**Search over the biaxial strain in the (001) plane for a desired density of HgBr2 (P4_2/nmc)**

For HgBr2 (P4_2/nmc), the aim is a density of 6.07 g/cm³ within 0.01 g/cm³. The biaxial strain in the (001) plane is varied, and each setting is calculated with PET-MAD-S 1.6+D3(BJ) in UPET. The calculations are restricted to the following settings: -3, -2, -1 and 0 %.

At -2 %, the starting point, the result is 6.16 g/cm³.
With the value too high, the choice of the next setting follows from the fact that stretching a crystal usually lowers its density. Accordingly, -1 % is tried next, and it yields 6.13 g/cm³.
The change was in the right direction but too small, so we go on to 0 % and obtain 6.07 g/cm³.
Since this matches the target of 6.07 g/cm³ within the tolerance, no further runs are needed.